At what thickness of a film with (001) faces does NiSi (P2_13) get a surface energy of 0.91 J/m², within 0.01 J/m²? Calculations with r2SCAN in GPAW 26.7.0 answer that. Keep in mind that calculations could only be done for 4.5, 6.7, 8.9 and 11.2 Å.

First try: 8.9 Å, which gives 0.86 J/m². Since the value is too low and a single point gives no direction, I tried 11.2 Å next, which gives 0.84 J/m². Moving that way didn't help, so the run goes to 6.7 Å instead. It gives 0.91 J/m². With that, the target is met within tolerance and no further runs are needed.

The full list of runs, kept in the order they were carried out, is below.

```json
[
  {"thickness (Å)": 8.9, "surface energy (J/m²)": 0.86},
  {"thickness (Å)": 11.2, "surface energy (J/m²)": 0.84},
  {"thickness (Å)": 6.7, "surface energy (J/m²)": 0.91}
]
```